Among 16 crystals of space group Pm-3m, I looked for one with a density of 7.9 g/cm³, within 0.3 g/cm³. I calculated the density with r2SCAN in VASP 6.6.1, one candidate at a time. Here are the candidates with their mean atomic mass, which I had before the search.

| candidate | mean atomic mass (u) |
|---|---|
| La3ScN | 95.1 |
| YGa6 | 72.5 |
| Ni3PbC | 79.1 |
| Sr3BiAs | 109.4 |
| Lu3InN | 130.7 |
| TiAl3N4 | 23.1 |
| CdPb3Se4 | 131.2 |
| Nb3AlN4 | 45.2 |
| GaCd3N | 84.2 |
| Ba3CaF8 | 50.3 |
| Zr4CN3 | 52.4 |
| Ga3InAs4 | 78.0 |
| Sr3PbS4 | 74.8 |
| Hf4C3N | 95.5 |
| Cd3PdN | 91.5 |
| KLi3F4 | 17.0 |

I chose candidates using a trend from earlier results for crystals of space group Pm-3m. Within this group, a higher mean atomic mass is mostly accompanied by a higher density. The first candidate was KLi3F4. Its density came out as 2.3 g/cm³. That is too low, so I moved to a crystal with a higher mean atomic mass: GaCd3N, at 84.2 u. It gave 7.2 g/cm³. Following a straight line through the last two results leads to a mean atomic mass of about 93.8 u. I ran La3ScN, the nearest remaining candidate at 95.1 u, and obtained 5.7 g/cm³. Against the rule of thumb, La3ScN took the value further from the target. The mean atomic mass evidently does not decide everything, but I continued the search. To bring the value up, I turned to a crystal with a higher mean atomic mass. That was CdPb3Se4, at 131.2 u, which gave 7.8 g/cm³. This crystal is the one I was looking for, so the search ends here.